Young's modulus screening across crystals that contain lanthanum

Among 11 crystals that contain lanthanum, a crystal with a Young's modulus of 100 GPa ± 5 GPa is sought. Candidates are calculated one by one with SevenNet-0 in SevenNet 0.13.0.

Table: volume per atom of the candidates, from earlier calculations.

| candidate | structure | volume per atom (Å³) |
|---|---|---|
| SrLa2SnO6 | P2_1/c | 16.06 |
| La2ScGaO6 | P-6m2 | 14.86 |
| LaGa2BiO6 | P4/mmm | 11.96 |
| LaAgO2 | R-3m | 19.81 |
| LaHS | P4/nmm | 18.35 |
| Li3LaSeC | P3m1 | 16.02 |
| LaY5Al2O12 | Cm | 13.78 |
| LaScO3 | P2/m | 14.34 |
| La2GaPt2As | Imm2 | 23.11 |
| LaLuTa2O8 | P-1 | 13.02 |
| CsLaSn2O6 | P4/mmm | 14.35 |

For crystals that contain lanthanum, earlier results indicate that the Young's modulus is mostly lower when the volume per atom is larger. This is used to select candidates. The first candidate is La2ScGaO6. Its Young's modulus comes out as 127 GPa. The value is above the target. The next candidate, SrLa2SnO6, has a larger volume per atom (16.06 Å³) and gives 104 GPa. This is within the tolerance of the target, so this crystal is the one sought.